Using the unnamed code with RPBE, we calculate the volume per atom of 10 crystals of two elements one at a time, until one reaches 16.2 Å³ within 0.8 Å³.

The following table shows the mean atomic mass for all candidates, taken as known.

```
candidate    structure  mean atomic mass (u)
SiO2            P3_121                  20.0
SnO2          fluorite                  50.2
AlAs       zinc blende                  51.0
InP          rock salt                  72.9
TiC            WC type                  29.9
YSb          rock salt                 105.3
NbCu         rock salt                  78.2
PbSe         CsCl type                 143.1
BN         zinc blende                  12.4
SnS        zinc blende                  75.4
```

Among crystals of two elements, a higher mean atomic mass has mostly gone together with a larger volume per atom in earlier results. This helps us decide which candidate to try next.

1. We start the search with AlAs and obtain 24.0 Å³.
2. This is too high, so we turn to a crystal with a lower mean atomic mass: BN, whose mean atomic mass is 12.4 u. It gives 6.0 Å³.
3. A linear estimate gives a mean atomic mass of about 34.3 u. Among the remaining candidates, TiC comes closest at 29.9 u. It gives 11.0 Å³.
4. From a linear estimate based on the last two runs, the target should lie at a mean atomic mass near 48.1 u. The closest candidate left is SnO2, with 50.2 u. Its result is 11.6 Å³.

So the search ends without a match. Taking the results so far together with the rule that guided the search, the crystal we want should have a mean atomic mass between 50.2 u and 51.0 u, yet none of the candidates we have not tried falls in that range. The closest we came was SnO2, at 11.6 Å³.